At which pressure does the minimum direct gap of AlInO3 (P6_3/mmc) reach 3.368 eV, within 0.009 eV? Calculations with rSCAN in GPAW 26.7.0 answer this. We take the structures as relaxed with PBEsol and do not relax them again. Only the settings 0, 1.5, 3 and 4.5 GPa are available for calculation.

Starting at 0 GPa, we get 3.310 eV. The search starts at an extreme setting, and the value there is too low. That leaves only one direction to go. Setting 1.5 GPa comes next and yields 3.372 eV. That is within the tolerance, so the search stops here. Exactly 3.368 eV would come, by interpolation between the runs, at about 1.40 GPa.